Among 10 crystals of three elements, we look for one with an effective electron mass of 0.56 mₑ within 0.01 mₑ, calculating the effective electron mass with optB86b-vdW in VASP for one candidate at a time. We use crystal structures that were relaxed beforehand with rev-vdW-DF2. Earlier calculations give the band gap of each candidate, as the following table lists.

| candidate | structure | band gap (eV) |
|---|---|---|
| AlBAs2 | Pmm2 | 0.4 |
| AlBN2 | Pmm2 | 2.7 |
| AlBP2 | Pmm2 | 0.5 |
| MoTeSe | C2/m | 0.7 |
| MgSnS2 | P4mm | 0.7 |
| AlB2N3 | Cm | 2.1 |
| B6PN5 | R32 | 1.9 |
| B6AsN5 | R32 | 1.7 |
| B6SbN5 | R32 | 1.0 |
| InB7N8 | Cmm2 | 2.5 |

Earlier results establish a rule that holds for crystals of three elements: the band gap and the effective electron mass mostly rise together. This rule steers the search. The search starts at InB7N8, whose effective electron mass is 0.75 mₑ. We continue with B6AsN5, whose band gap is smaller at 1.7 eV, because the last result is too high. This yields 0.75 mₑ. Since the result is too high, the next candidate has a smaller band gap. We choose B6SbN5 (1.0 eV) and obtain 0.75 mₑ. The value exceeds the target, so we move to AlBAs2, whose band gap of 0.4 eV is smaller. It gives 0.41 mₑ. The value falls short of the target, so we move to MoTeSe, whose band gap of 0.7 eV is larger. It gives 0.56 mₑ. With this value within the tolerance, the search has found its crystal after five runs.